Which biaxial strain in the (100) plane puts the density of Ga2InN3 (Cm) where I want it

Question for this entry: at which biaxial strain in the (100) plane does the density of Ga2InN3 (Cm) come to 6.396 g/cm³ (within 0.020 g/cm³)? I answer it with PBE runs in VASP 6.6.1. I can only run the calculations at -2, -1, 0, +1 and +2 %.

Starting at 0 %, I get 6.248 g/cm³. The current value is too low, and stretching a crystal usually lowers its density. That points me to -1 %, which came out at 6.324 g/cm³.

A straight line through the last two runs reaches the target at about -1.9 %. The nearest setting available is -2 %, which gives 6.401 g/cm³. Good enough: the result is within tolerance, and I made three runs in total.